Tuning the minimum direct gap of GeO2 (rutile) by thickness of a film with (100) faces

Using GPAW 26.7.0 with HSE06@PBE, runs at several values of the thickness of a film with (100) faces are made until the minimum direct gap of GeO2 (rutile) is within 0.030 eV of 3.206 eV. Before these calculations, all structures had been relaxed with PBE. Runs are available only at the following settings: 6.7, 11.2, 15.6 and 20.1 Å.

Starting at 11.2 Å, the calculation gives 3.501 eV.

The value is above the target, and a single run cannot tell the direction. A second run at 20.1 Å gives 3.221 eV. That is within the tolerance of the target, so the search ends after two runs in total.